Search over biaxial strain in the (001) plane for a given density of ZrHfTiNbO8 (I-4)

This section determines, by PBE calculations in VASP, the biaxial strain in the (001) plane that brings the density of ZrHfTiNbO8 (I-4) to 6.39 g/cm³ with a tolerance of 0.02 g/cm³. The set of permitted settings is limited to 0, +1.2, +2.4 and +3.6 %, and any run must use one of these.

Starting at 0 % yields 6.70 g/cm³.
It is known that stretching a crystal usually lowers its density. With the present value too high, the search therefore moves to +1.2 %, which returns 6.59 g/cm³.
Fitting a straight line to the last two results puts the target at roughly +3.4 %. The closest setting that can be used is +3.6 %, and it gives 6.39 g/cm³.
This is within tolerance of the target, so the search ends here.

For reference, the runs are summarised below in the sequence in which they were made.

```json
[
  {"strain (%)": 0, "density (g/cm³)": 6.70},
  {"strain (%)": 1.2, "density (g/cm³)": 6.59},
  {"strain (%)": 3.6, "density (g/cm³)": 6.39}
]
```